### Looking among crystals of space group C2/c for a given formation energy

We want to find, among 16 crystals of space group C2/c, a crystal whose formation energy is -0.6317 eV/atom, allowing 0.1000 eV/atom. The formation energy is calculated for one candidate after another with SevenNet-l3i5 in SevenNet 0.13.0.

We already know the mean atomic mass of all candidates, as follows.

<table>
<tr><th>candidate</th><th>mean atomic mass (u)</th></tr>
<tr><td>Hf2N2O</td><td>80.20</td></tr>
<tr><td>ZrHf3O8</td><td>62.89</td></tr>
<tr><td>SbAsO5</td><td>39.53</td></tr>
<tr><td>Sr3Si2Sb4</td><td>89.56</td></tr>
<tr><td>CaSn2O5</td><td>44.69</td></tr>
<tr><td>CaPb2O5</td><td>66.81</td></tr>
<tr><td>LuTiSi2O7</td><td>35.55</td></tr>
<tr><td>GaAuO3</td><td>62.94</td></tr>
<tr><td>Cu2Te</td><td>84.90</td></tr>
<tr><td>CaGe2O5</td><td>33.17</td></tr>
<tr><td>Al2SiO5</td><td>20.26</td></tr>
<tr><td>Ge2SnO6</td><td>40.00</td></tr>
<tr><td>Zr2CN</td><td>52.12</td></tr>
<tr><td>Co5B2</td><td>45.18</td></tr>
<tr><td>Cu2PbO2</td><td>73.26</td></tr>
<tr><td>ZnGeO3</td><td>37.20</td></tr>
</table>

In earlier results for crystals of space group C2/c, the mean atomic mass and the formation energy mostly rise together: a higher mean atomic mass tends to come with a higher formation energy. This informs which candidate we take. First we calculate ZnGeO3 and obtain -1.5528 eV/atom. Since the value is too low, we pick a candidate with a higher mean atomic mass. That is Zr2CN, at 52.12 u, which yields -1.3421 eV/atom. That is too low, so we turn to a crystal with a higher mean atomic mass: CaPb2O5, whose mean atomic mass is 66.81 u. It gives -1.3281 eV/atom. The value falls short, so we go to Hf2N2O, whose mean atomic mass of 80.20 u is higher. We obtain -2.2170 eV/atom. The result for Hf2N2O went against the rule of thumb, away from the target. This shows the mean atomic mass is not the whole story, and the search continues. We are below the target, so we move to a higher mean atomic mass and take Sr3Si2Sb4 (89.56 u). The result is -0.5907 eV/atom. At -0.5907 eV/atom, Sr3Si2Sb4 lies within the tolerance, so the search ends after five runs.